Which pressure gives Al2GaSb2As (Imm2) a lattice parameter b of 12.7205 Å? A result within 0.0200 Å counts as a hit. Runs are made with MACE-MPA-0 in MACE. Only a fixed set of settings is available. These are 0, 1.5, 3, 4.5 and 6 GPa.

The first setting tried is 0 GPa. It yields 12.8237 Å. Our value is too high. It is known that pressure usually shortens the lattice parameters. This points to 3 GPa as the next setting. With 3 GPa, the value is 12.6154 Å.

Draw a straight line through the last two results. It meets the target near 1.5 GPa. The closest setting we can use is 1.5 GPa, which gives 12.7120 Å. This result matches 12.7205 Å within the tolerance. So the search is complete.